# Biaxial strain in the (110) plane as a route to a target density in CrCo2Si (Heusler)

The question here is the biaxial strain in the (110) plane at which CrCo2Si (Heusler) attains a density of 7.327 g/cm³, within 0.020 g/cm³, and it is answered by calculations with PET-OMat-S in UPET 0.3.1. Runs could be performed at -4.5, -3, -1.5 and 0 % and at no other settings.

To begin with, a run at -3 % gives 7.623 g/cm³. The value so far was too high. Since stretching a crystal usually lowers its density, the next run moved to -1.5 %, which gave 7.476 g/cm³.

Drawing a straight line through the last two results puts the target near 0.0 %, so the next run is at 0 %, the closest setting available. It gives 7.337 g/cm³. Since this is within the tolerance of the target value, the search was complete after three runs.